Search for a target transverse speed of sound among crystals of space group I-4 that contain arsenic

Among 13 crystals of space group I-4 that contain arsenic, a crystal with a transverse speed of sound of 2.414 km/s, within 0.040 km/s, was sought by calculating the transverse speed of sound of one candidate after another with PET-MAD-S 1.6 in UPET 0.3.1. The candidates and their mean nearest-neighbour distance, as known from earlier calculations, are set out below.

| candidate | mean nearest-neighbour distance (Å) |
|---|---|
| ZnCdSn2As4 | 2.533 |
| Al4GaAs5 | 2.458 |
| BeHgSn2As4 | 2.420 |
| GaIn4As5 | 2.552 |
| MgCdSi2As4 | 2.431 |
| ZnCdPb2As4 | 2.550 |
| BeCuSn2As4 | 2.374 |
| Be2SiSnAs4 | 2.318 |
| BeCdGe2As4 | 2.373 |
| Mg2GeSnAs4 | 2.512 |
| ZnCdSnPbAs4 | 2.545 |
| ZnCdSi2As4 | 2.411 |
| ZnBeSn2As4 | 2.392 |

Earlier results for crystals of space group I-4 that contain arsenic show that those with a larger mean nearest-neighbour distance mostly have a lower transverse speed of sound, and this trend guided the choice. The search begins with GaIn4As5, which gives 2.252 km/s. This is too low, so a crystal with a smaller mean nearest-neighbour distance is taken next: Mg2GeSnAs4, with a mean nearest-neighbour distance of 2.512 Å. It gives 2.427 km/s. Its result meets the target of 2.414 km/s within the tolerance, which identifies it as the crystal sought.